The question here is at which biaxial strain in the (111) plane the band gap of SiC (zinc blende) reaches 1.18 eV, within 0.01 eV. We answer it with PBEsol calculations in FLEUR MaX-R8.1. Only the following settings are available for runs: 0, +1, +2 and +3 %.

Running at 0 % first, we obtain 1.24 eV. With the first run at the end of the range already too high, every remaining candidate lies on one side. The workflow picks +2 % and obtains 1.12 eV. A linear estimate from the last two runs suggests +1.0 %. The nearest setting on offer is +1 %, and it gives 1.18 eV. That is close enough to 1.18 eV, and the search ends after three runs.